A target ionisation energy and where to find it among films that contain oxygen

Here 8 films that contain oxygen are checked one at a time for an ionisation energy of 6.023 eV, to within 0.200 eV, using PBE in CP2K. We have the mean nearest-neighbour distance for all candidates from earlier calculations. They are listed here.

```
candidate      crystal structure                     film  mean nearest-neighbour distance (Å)
ZnCdSnO4(010)                  –  10 Å, Zn at the surface                                2.062
GeO2(100)               P4_12_12                    9.9 Å                                1.772
CaO(110)               rock salt                    3.4 Å                                2.173
SiO2(0001)                P3_221                    7.3 Å                                1.591
Y2Si2O7(110)                C2/m                    5.4 Å                                1.746
Nb2O5(010)                  Pmmn                    6.4 Å                                1.870
Sr2ZnWO6(010)             P2_1/c                    5.6 Å                                1.946
LaCuO2(11-20)               R-3m                    5.7 Å                                1.948
```

In earlier results for films that contain oxygen, the ionisation energy was mostly lower where the mean nearest-neighbour distance was larger. This helps decide which candidate to try. First up is SiO2(0001), with an ionisation energy of 8.595 eV. The last result sits above the target. Next comes Nb2O5(010), with its larger mean nearest-neighbour distance of 1.870 Å, and it gives 5.910 eV. This is the one. No further candidates are needed.